This section searches 12 crystals that contain fluorine for a band gap of 4.665 eV, with a tolerance of 0.200 eV. We compute the band gap of one candidate after another with PBEsol+D3(BJ) in GPAW. The starting point is the volume per atom of each candidate, which earlier calculations supply as follows.

\begin{tabular}{lrr}
\hline
candidate & structure & volume per atom (Å³) \\
\hline
NaInF4 & R-3m & 12.444 \\
NaCdF3 & cubic perovskite & 16.184 \\
KMgF3 & cubic perovskite & 12.377 \\
RbCdF3 & cubic perovskite & 16.730 \\
BaBrF & P4/nmm & 23.809 \\
NaHF2 & R-3m & 11.619 \\
MgF2 & rutile & 10.742 \\
LiHF2 & R-3m & 8.420 \\
BaClF & P4/nmm & 22.016 \\
NaSbF6 & R-3 & 14.393 \\
BaIF & P4/nmm & 26.789 \\
KF & rock salt & 17.836 \\
\hline
\end{tabular}

The choice of the next candidate follows a trend seen in earlier results for crystals that contain fluorine: a larger volume per atom mostly comes with a smaller band gap.

We begin with NaHF2, which gives 6.997 eV. We are above the target and move to KF, whose volume per atom of 17.836 Å³ is larger. This gives 6.393 eV. Since the result exceeds the target, the next candidate has a larger volume per atom. We take BaBrF (23.809 Å³) and find 4.618 eV. Here the result agrees with the target of 4.665 eV, which identifies this crystal as the one sought.